Among 10 crystals of space group Pnma, the aim is to find one with an effective hole mass of 1.09 mₑ, within 0.10 mₑ, calculating one candidate at a time with r2SCAN+rVV10 in the unnamed plane-wave code. From earlier calculations, the band gap is available for every candidate. These values appear in the table that follows.

\begin{tabular}{lr}
\hline
candidate & band gap (eV) \\
\hline
CS2 & 3.01 \\
GeS & 1.27 \\
SnSeO4 & 3.35 \\
CO2 & 7.28 \\
Te2C & 0.77 \\
SnTeO4 & 1.99 \\
SnS & 1.04 \\
Se2C & 2.17 \\
Sc2Se3 & 0.44 \\
AsPO4 & 5.43 \\
\hline
\end{tabular}

The choice of the next candidate draws on earlier results for crystals of space group Pnma: there, a larger band gap mostly accompanies a larger effective hole mass.

With CS2 as the first candidate, the result is 1.53 mₑ.

With the value too high, Se2C follows, having a smaller band gap of 2.17 eV. It gives 1.08 mₑ.

The tolerance is satisfied, which identifies this crystal as the one the search was looking for.